The question was at which strain along [0001] under uniaxial stress the volume per atom of AlGa2InO6 (R3) reaches 10.35 Å³, within 0.01 Å³. I answered it with MACE-MPA-0 calculations in MACE 0.3.16. For the setting itself, the options are limited to -2, -1, 0, +1 and +2 %.

I started at +1 %, which gave 10.41 Å³. With the current value too high, and given that stretching a crystal usually gives it more volume, the sensible next step was -1 %. It produced 10.29 Å³.

Going by a straight line through the last two points, about 0.0 % should hit the target. The nearest setting, 0 %, gave 10.35 Å³. Since that falls inside the tolerance, no further runs were needed. In total it took three runs.